## Al2GaIn3Sb6 (P3m1): adjusting the biaxial strain in the (11-20) plane to reach a set mean nearest-neighbour distance

For Al2GaIn3Sb6 (P3m1), we look for the biaxial strain in the (11-20) plane at which the mean nearest-neighbour distance comes to 2.727 Å, allowing a deviation of 0.001 Å. Each run uses PBEsol in CP2K. Calculations are available only at the following settings: -1.5, -1, -0.5 and 0 %.

A first calculation at 0 % returns 2.735 Å. So far the result is too high. We know that stretching a crystal usually moves its atoms apart. Following that, the next run uses -0.5 % and yields 2.727 Å. This is within the tolerance, so the search ends.